Which of 10 crystals that contain iodine has an effective electron mass of 0.279 mₑ, to within 0.020 mₑ? The effective electron mass is calculated with r2SCAN in VASP, one candidate at a time.

The table lists the minimum direct gap for each candidate, taken from earlier calculations.

\begin{tabular}{lrr}
\hline
candidate & structure & minimum direct gap (eV) \\
\hline
LiIO4 & I4\_1/a & 2.5 \\
CsBaI3 & Cmcm & 4.3 \\
CsPbIF2 & P4/mmm & 2.5 \\
BiSI & Pnma & 2.2 \\
CsSnIBrCl & P4/mmm & 0.4 \\
Cd2As3I & C2/c & 1.5 \\
Mg4IBr7 & Cm & 3.7 \\
CsGeIBr2 & P4/mmm & 0.6 \\
KI & rock salt & 4.6 \\
NaGeI3 & R3m & 1.2 \\
\hline
\end{tabular}

For crystals that contain iodine, earlier results link a larger minimum direct gap with a larger effective electron mass in most cases. That trend steers the choice of candidate. CsSnIBrCl is calculated first and gives 0.096 mₑ. Below the target, so the search moves to a larger minimum direct gap. BiSI, with 2.2 eV, gives 0.381 mₑ. A straight line through the last two results puts the target at a minimum direct gap of about 1.6 eV. Of those left, Cd2As3I comes nearest (1.5 eV) and gives 0.272 mₑ. Having found the crystal that meets the target, the search stops after three runs.